At which biaxial strain in the (0001) plane does the density of Co4Si3Ge (R3) come to 7.44 g/cm³, within a tolerance of 0.01 g/cm³? This is established through calculations with r2SCAN using VASP 6.6.1. Results can be obtained at -1, -0.5, 0, +0.5 and +1 %, and at no other settings.

An initial calculation at -1 % yields 7.58 g/cm³.

The result so far is too high. The relation that stretching a crystal usually lowers its density determines the side on which the search continues, and the calculation at -0.5 % yields 7.53 g/cm³.

According to a linear estimate from the last two runs, the target lies at about +0.40 %. The calculation is carried out at +0.5 %, the nearest available setting, and produces 7.44 g/cm³.

The target is thereby reached within the tolerance, and the search closes after three runs.